Among 16 crystals of space group P3m1, we seek one whose mean nearest-neighbour distance equals 2.588 Å within 0.030 Å, evaluating the candidates one after another with r2SCAN+rVV10 in VASP 6.6.1.

Each candidate's mean atomic mass, already known, appears in the table below.

\begin{tabular}{lr}
\hline
candidate & mean atomic mass (u) \\
\hline
Li4SeS3 & 25 \\
W2Mo2Se7S & 95 \\
TaPbC2 & 103 \\
Hf3Se5S & 107 \\
BeHgS2 & 68 \\
NbSnSe3S & 80 \\
AlGaSbN & 58 \\
Si6GeC5 & 25 \\
WSnSe2S2 & 87 \\
Al4Se3S & 47 \\
ScAl4GaN6 & 26 \\
PtSeS & 102 \\
Sn2SeS3 & 69 \\
GaGe2BiSe5 & 91 \\
HfSnSe2S2 & 87 \\
W4TeSe5S2 & 110 \\
\hline
\end{tabular}

Among crystals of space group P3m1, a higher mean atomic mass has mostly gone with a larger mean nearest-neighbour distance in earlier results, which helped direct the search.

The first calculation, for NbSnSe3S, yields 2.631 Å.

The result is above the target, so Sn2SeS3, with a lower mean atomic mass of 69 u, is calculated next and gives 2.598 Å.

This crystal therefore meets the target of 2.588 Å, which completes the search after two runs.